# Finding the strain along [100] under uniaxial stress that gives Al3CoCuRu (Amm2) the transverse strain we want

Here we're looking for the strain along [100] under uniaxial stress that gives Al3CoCuRu (Amm2) a transverse strain of 0.91 %, within 0.09 %. The calculations are done with PBE in GPAW 26.7.0. We can only run it at -2.4, -1.2, +1.2 and +2.4 %, so those are the settings to pick from.

The first run, at -1.2 %, gives 0.44 %.

The value so far is too low, and we know that a crystal that is stretched in one direction usually shrinks across it. That points us to -2.4 %, which gives 0.87 %.

This is close enough to 0.91 %, within the tolerance, so the search is done after two runs.